Target: a lattice parameter a of 9.6156 Å for Tl3AsSe3 (R3m), within 0.0200 Å. The pressure is varied. Runs use MS2 in VASP. Runs are available only at 0, 1, 2 and 3 GPa.

First run: 0 GPa, giving 9.8874 Å. The value is too high, and pressure usually shortens the lattice parameters. So 2 GPa comes next. It gives 9.6208 Å. This is within the tolerance. The search ends.